## Finding the thickness of a film with (11-20) faces at which InAg (P3m1) reaches a target mean nearest-neighbour distance

The aim is the thickness of a film with (11-20) faces at which InAg (P3m1) has a mean nearest-neighbour distance of 2.7827 Å, to within 0.0010 Å. Calculations use PET-OMAD-S in UPET. The available settings are 4.7, 6.2, 7.8 and 9.4 Å. No other setting can be run.

Starting at 6.2 Å, the result is 2.7655 Å. Too low, but the direction is not yet clear from a single run. A second run at 7.8 Å gives 2.7803 Å. The result moved the right way, though not far enough. At 9.4 Å, the next run gives 2.7828 Å. This meets the target. The answer is 9.4 Å, with 2.7828 Å, found in three runs.